Which of 9 crystals of three elements has a volume per atom of 22.485 Å³, within 0.400 Å³, is settled here by calculating the candidates one after another with PET-OMat-S in UPET.

Each candidate's mean atomic mass is known in advance, as the following table shows.

| candidate | mean atomic mass (u) |
|---|---|
| CaTiO3 (Amm2) | 27.19 |
| KNiF3 (cubic perovskite) | 30.96 |
| Zr3Hf2Al (R32) | 109.61 |
| MnPdSb (half-Heusler) | 94.37 |
| SrCu2Sb2 (P4/nmm) | 91.65 |
| Na2VO3 (Cmc2_1) | 24.15 |
| Nb4GaSe8 (F-43m) | 82.55 |
| TaMoN2 (P3m1) | 76.23 |
| Hg7SeS6 (Imm2) | 119.68 |

Among crystals of three elements, a higher mean atomic mass has mostly gone with a larger volume per atom in earlier results, and the choice of candidates follows this.

A first calculation for Hg7SeS6 yields 27.508 Å³. With the value too high, SrCu2Sb2 follows, having a lower mean atomic mass of 91.65 u. It gives 22.800 Å³. SrCu2Sb2 meets the target with 22.800 Å³, after two runs.